# Matching a required formation energy among crystals that contain titanium

Goal: a formation energy of −0.760 eV/atom, within 0.080 eV/atom, among 9 crystals that contain titanium. Candidates are run singly with PBEsol in VASP 6.6.1. Known mean atomic mass for all candidates is listed below.

```
candidate   structure  mean atomic mass (u)
ScTiAl2O6       P-3m1                  24.3
Ti2CuPt          P4mm                  88.6
LiTiV2O6           Cm                  25.3
TiPtSiP        P4/nmm                  75.5
TiGe2O6          C2/c                  32.1
Ti2SiGe        P2_1/m                  49.1
Ti4NbN5          Immm                  35.4
Zr2Ti2CoPt       C2/m                  88.7
Ti4Co5Ni       P4/mmm                  54.5
```

Earlier results for crystals that contain titanium mostly pair a higher mean atomic mass with a higher formation energy. The next candidate is chosen on that basis.

1. Starting with TiPtSiP, the calculated formation energy is −0.588 eV/atom.
2. Ti4Co5Ni follows, chosen for its lower mean atomic mass of 54.5 u. Result: −0.327 eV/atom.
3. The result for Ti4Co5Ni moved away from the target, against the rule of thumb. Mean atomic mass is not the only factor. To bring the value down, Ti4NbN5 (mean atomic mass 35.4 u, so lower) is tried: −1.810 eV/atom.
4. From a straight line through the last two points, the target lies at a mean atomic mass of roughly 48.9 u. Ti2SiGe, with 49.1 u, comes closest and gives −0.756 eV/atom.

This is close enough to −0.760 eV/atom. The crystal sought has been found after four runs.